Selection among crystals that contain arsenic by mean nearest-neighbour distance

Which of 12 crystals that contain arsenic has a mean nearest-neighbour distance of 2.47 Å, within 0.02 Å, is determined by calculating the mean nearest-neighbour distance of one candidate at a time with PET-OMat-S in UPET.

For each candidate, the mean atomic mass is known in advance. The values are as follows.

| candidate | structure | mean atomic mass (u) |
|---|---|---|
| AlGa2As2P | Imm2 | 57.87 |
| ZnCdAs4 | F222 | 79.58 |
| AlGa8InAs10 | P-4 | 72.44 |
| B4AsPN2 | R3m | 22.14 |
| SrAuAs | P6_3/mmc | 119.84 |
| HfTiOs2As2 | Amm2 | 126.11 |
| Ga4Sb3As | Cm | 89.89 |
| RuSbAs | Pmn2_1 | 99.25 |
| SrTiNi2As2 | R3m | 67.12 |
| Al2GaSb2As | P3m1 | 73.69 |
| In4SbAs2P | Cmmm | 95.23 |
| MgSiSbAs | I2_12_12_1 | 62.27 |

Within crystals that contain arsenic, earlier results associate a higher mean atomic mass mostly with a larger mean nearest-neighbour distance, which guides the choice.

AlGa8InAs10 is calculated first. Its mean nearest-neighbour distance is 2.50 Å.

This is above the target, so a crystal with a lower mean atomic mass is taken next: SrTiNi2As2, with a mean atomic mass of 67.12 u. It gives 2.46 Å.

With this result the target of 2.47 Å is met within the tolerance, and the search among the crystals ends here.